## Screening crystals of space group Pm by density of states near the Fermi level

The task is to find which of 9 crystals of space group Pm has a density of states near the Fermi level of 0.506 states/eV per atom, to within 0.010 states/eV per atom. We work through the candidates one by one. The calculations use LDA in FLEUR. The crystal structures were relaxed with PBEsol before these calculations.

The table below gives the known mean atomic mass of every candidate.

```
candidate,mean atomic mass (u)
PdPtSiGe,100.6
TiNi2PtSi4,59.1
CoNi2PtB4,51.8
HfTiV2Si4,55.1
Zn3Pd3GeSn,88.3
Ni2Pd2Si3Ge,60.9
TiNi3Si3Ge,47.6
InAg7AuSb,118.9
Ti3TaSi3Ge,60.2
```

The choice was guided by earlier results for crystals of space group Pm. In that group, those with a higher mean atomic mass mostly have a lower density of states near the Fermi level.

We start with PdPtSiGe. The result is 0.278 states/eV per atom.

This is too low. So we pick a crystal with a lower mean atomic mass: Ni2Pd2Si3Ge, with 60.9 u. It gives 0.327 states/eV per atom.

The result is below the target. The next candidate should have a lower mean atomic mass. We choose TiNi3Si3Ge, at 47.6 u. It gives 0.545 states/eV per atom.

A straight line through the last two results puts the target at a mean atomic mass of about 50.0 u. Of the crystals left, CoNi2PtB4 comes closest, at 51.8 u. It gives 0.507 states/eV per atom.

This is within the tolerance of the target. So this is the crystal we were looking for.